Searching among crystals with the zinc-blende structure for a chosen lattice parameter a

Task: among 10 crystals with the zinc-blende structure, locate one whose lattice parameter a lies within 0.0700 Å of 4.5901 Å. Each candidate gets its own PET-MAD-S 1.6 calculation in UPET 0.3.1. For guidance we list the known mean atomic mass of each candidate:

```
candidate,mean atomic mass (u)
GaBi,139.35
ScN,29.48
MgO,20.15
BeO,12.51
ZnO,40.69
CuI,95.22
BAs,42.87
ZnSe,72.18
CuTe,95.57
FeN,34.93
```

Within crystals with the zinc-blende structure, earlier results show that a higher mean atomic mass mostly means a larger lattice parameter a. The search relies on this rule for these crystals only. We start with GaBi and get 6.3571 Å. The result lies above the target. Next is BAs, whose mean atomic mass is lower (42.87 u), and it yields 4.7846 Å. The linear estimate from the last two results points to a mean atomic mass near 30.94 u. The closest remaining candidate is ScN, at 29.48 u. Result: 4.8678 Å. Against expectation, ScN takes us further from the target. Clearly the mean atomic mass is not the only factor. We carry on. We need a lower value and turn to BeO, with a lower mean atomic mass of 12.51 u. It returns 3.7942 Å. Linear estimate: a mean atomic mass of about 25.09 u. Nearest remaining candidate: MgO (20.15 u). Result: 4.5666 Å. This is the crystal we want, and the search ends.